### Finding a suitable band gap among sheets that contain scandium

We ask which of 10 sheets that contain scandium has a band gap of 1.2 eV, within 0.1 eV. The band gap is calculated with rVV10 in the unnamed code, one candidate at a time.

As a starting point, the following table gives the mean nearest-neighbour distance of each candidate, taken from earlier calculations.

| candidate | form | mean nearest-neighbour distance (Å) |
|---|---|---|
| ScSbTe2Se | single layer | 2.8912 |
| ScSiSe3 | 2 layers | 2.4022 |
| Sc2GeTe3Se | single layer | 2.8279 |
| Sc4Te5Se | single layer | 2.8239 |
| Sc2Ge2Se5 | 2 layers | 2.7554 |
| Sc2TeSe2 | 3 layers | 2.7252 |
| Sc2GeTe2Se2 | single layer | 2.7638 |
| ScInTe3 | single layer | 2.8568 |
| ScGe2SbS5 | single layer | 2.6738 |
| ScBiSb2Te6 | 2 layers | 3.0013 |

For sheets that contain scandium, earlier results indicate that the band gap is mostly smaller where the mean nearest-neighbour distance is larger. This relation helps in choosing which candidate to try.

A first calculation on Sc2TeSe2 yields 1.0 eV. This is too low, so a crystal with a smaller mean nearest-neighbour distance is chosen next: ScGe2SbS5, with a mean nearest-neighbour distance of 2.6738 Å. It gives 1.0 eV. As the value is too low, the next candidate should have a smaller mean nearest-neighbour distance. For ScSiSe3, with 2.4022 Å, the calculation gives 1.2 eV. Since this result falls within the tolerance, this is the crystal that was sought, found after three runs.